The target was a band gap of 3.009 eV, within 0.300 eV, among 16 crystals that contain germanium. Calculations used GLLB-SC in GPAW, one candidate at a time. The geometries came from an earlier relaxation with PBEsol. For all candidates, the mean atomic mass was known beforehand:

```
candidate     structure  mean atomic mass (u)
In2SiGeO7            Cm                  40.2
GeO2               Pbcn                  34.9
TiGe2O6              C2                  32.1
CdGePbSe4           I-4                 101.2
Si5Ge3            P-43m                  44.8
GeO2               Ima2                  34.9
MgGeN2           Pna2_1                  31.2
GeSnTe2              Pm                 111.6
Ge3SnSe8            P-4                  80.7
Zr2SiGeO8         P-4m2                  34.3
GeSeS                Pc                  61.2
Zr3Si2GeN8           Pm                  36.8
Ge3SnO8            Immm                  38.7
SiGeO4               Pc                  27.5
Ge2Bi2Te3SeS         Cm                 117.5
SiGeO4              I-4                  27.5
```

Earlier results for crystals that contain germanium showed that those with a higher mean atomic mass mostly had a smaller band gap. This trend guided the choice of candidates. The search began with Ge2Bi2Te3SeS, which gave 0.448 eV. The result lay below the target. The next candidate, CdGePbSe4, had a lower mean atomic mass (101.2 u) and gave 2.263 eV. Too low. A lower mean atomic mass was sought, and GeSeS, at 61.2 u, gave 3.066 eV. It matched 3.009 eV within the tolerance, which identified it as the crystal looked for. The search took three runs.